The aim is to identify, among 10 crystals of space group I4/mmm, a crystal whose mean nearest-neighbour distance is 2.0908 Å within 0.0400 Å. Candidates are calculated sequentially with PET-OMAD-S, using UPET.

The table below gives the known mean atomic mass of every candidate.

| candidate | mean atomic mass (u) |
|---|---|
| LuAu2 | 189.64 |
| Hf2Cd | 156.46 |
| Al3InN4 | 31.47 |
| Ti2MoN3 | 38.95 |
| LaCo2Ge2 | 80.41 |
| CsAgO | 85.59 |
| Ti2Cd | 69.38 |
| Sc2PC2 | 28.98 |
| Zr2Cd | 98.29 |
| Sr2HgH6 | 42.43 |

Earlier results for crystals of space group I4/mmm show that those with a higher mean atomic mass mostly have a larger mean nearest-neighbour distance. This guides the choice of candidates.

1. The first candidate is Al3InN4, with a calculated mean nearest-neighbour distance of 2.0454 Å.
2. With the value too low, the next choice is Ti2MoN3, whose mean atomic mass of 38.95 u is higher. The calculation gives 2.0911 Å.

This meets the target within the tolerance, and the crystal sought is thus identified.